## Screening crystals that contain molybdenum by minimum direct gap

Among 13 crystals that contain molybdenum, we look for a minimum direct gap of 1.424 eV within 0.020 eV, computing each candidate with PBE+D3(BJ) in VASP.

Before the search starts, we list the formation energy of each candidate from earlier calculations.

| candidate | structure | formation energy (eV/atom) |
|---|---|---|
| Mo4SeS7 | Pm | -0.96 |
| WMoTe4 | P-6m2 | -0.17 |
| WMoTeS3 | Pmn2_1 | -0.75 |
| Mo2TeS3 | P2_1/m | -0.80 |
| W3MoTe2Se6 | P3m1 | -0.44 |
| WMo3Te4Se4 | P3m1 | -0.41 |
| Mo4TeSeS6 | P3m1 | -0.85 |
| WMoTe2S2 | Cm | -0.52 |
| WMo3S8 | Pmm2 | -0.99 |
| Mo3Te2S4 | Cm | -0.74 |
| MoTeSe | C2/m | -0.46 |
| Mo4Te3SeS4 | Cm | -0.64 |
| WMoSe4 | C2/m | -0.62 |

Among crystals that contain molybdenum, a higher formation energy has mostly gone together with a smaller minimum direct gap in earlier results, and the search makes use of this.

1. The first candidate is WMoTe2S2, and its minimum direct gap comes out as 1.222 eV.
2. Since the result is too low, we go to a lower formation energy: Mo3Te2S4, at -0.74 eV/atom, gives 1.078 eV.
3. Against the rule of thumb, Mo3Te2S4 takes us further from the target, so the formation energy alone does not decide. The search goes on. To raise the result, we pick WMo3S8, whose formation energy is lower at -0.99 eV/atom. The calculation gives 1.413 eV.

With its value inside the tolerance around the target of 1.424 eV, this crystal completes the search after three runs.